# Finding the biaxial strain in the (110) plane at which Zn2SeS (P-4m2) reaches a target in-plane stress

At which biaxial strain in the (110) plane does the in-plane stress of Zn2SeS (P-4m2) reach −0.6 GPa, within 0.1 GPa? We answer this with PBE calculations in SIESTA 5.4.2. The choice is limited to -1.5, -0.75, +0.75 and +1.5 %. A run at a setting in between is not possible.

At +1.5 %, the first run gives 1.0 GPa. From physics we know that more stretching needs more tensile stress. The current value is too high, so we move to −0.75 %. The result is −0.6 GPa. It is within the tolerance. So two runs were enough to reach the target.